Question: at which thickness of a film with (110) faces does the band gap of SnS2 (I-42d) reach 1.57 eV, within 0.01 eV? We answer it with calculations using PBE in CP2K. The available settings are 8.7, 10.9, 13 and 15.2 Å. There are no runs at any other setting.

Starting point: 13 Å, which gives 1.48 eV. 10.9 Å next, since the result is too low and a single run shows no direction. It gives 1.51 eV. The last step helped but fell short, so 8.7 Å next. It gives 1.57 eV. That meets the target of 1.57 eV within the tolerance, which ends the search.